# The pressure at which TaB2 (P6/mmm) reaches a target basal-plane product of resistivity and mean free path

This section searches for the pressure that brings the basal-plane product of resistivity and mean free path of TaB2 (P6/mmm) to 5.84 ×10⁻¹⁶ Ω m², within 0.01 ×10⁻¹⁶ Ω m². All runs use PBE in VASP 6.6.1. We can only run the calculations at 0, 2, 4 and 6 GPa.

The first run, at 2 GPa, gives 5.86 ×10⁻¹⁶ Ω m². This is too high, and one run does not show which way to move, so we make a second run at 0 GPa. It gives 5.90 ×10⁻¹⁶ Ω m². The last step goes in the wrong direction, so we try 6 GPa, on the other side. This gives 5.79 ×10⁻¹⁶ Ω m². A straight line through the last two runs reaches the target at about 3.3 GPa. The nearest available setting is 4 GPa, which gives 5.83 ×10⁻¹⁶ Ω m². This lies within the tolerance of the target, so the search ends after four runs.